Which of 13 films with (11-20) faces has an ionisation energy of 4.678 eV, within 0.080 eV, was determined by calculating the ionisation energy of the candidates one by one with PBEsol in GPAW. The following table lists the candidates together with their band gap, taken from earlier calculations.

| candidate | crystal structure | film | band gap (eV) |
|---|---|---|---|
| AlInTeC(11-20) | R3m | 7.2 Å | 0.4 |
| LiAgCl2(11-20) | R-3m | 3.7 Å | 4.0 |
| LiInTe2(11-20) | P3m1 | 11.3 Å | 0.9 |
| AlInS3(11-20) | R3c | 9.4 Å | 1.4 |
| TiSiC2(11-20) | P3m1 | 4.9 Å | 0.4 |
| SiGe3(11-20) | P3m1 | 11.9 Å, H-capped | 0.9 |
| Ag2BrCl(11-20) | R-3m | 7.9 Å | 1.0 |
| MgZn2CdS4(11-20) | P3m1 | 3.9 Å | 2.9 |
| Cd2AsI(11-20) | R3m | 9.0 Å | 1.2 |
| ZnS(11-20) | P6_3mc | 9.5 Å | 2.5 |
| Na3I2Br(11-20) | P-6m2 | 6.5 Å | 3.5 |
| TiSi3C4(11-20) | P3m1 | 6.3 Å | 1.0 |
| Ga3AlAs4(11-20) | P3m1 | 8.0 Å | 1.4 |

For films with (11-20) faces, earlier results indicate that the ionisation energy is mostly higher when the band gap is larger. This relation was applied in selecting the candidates.

The search was started with LiInTe2(11-20), giving 5.376 eV. As the value was too high, AlInTeC(11-20) was taken next because of its smaller band gap of 0.4 eV. A value of 4.645 eV was obtained. This crystal matches the target of 4.678 eV within the tolerance and was accordingly taken as the result of the search.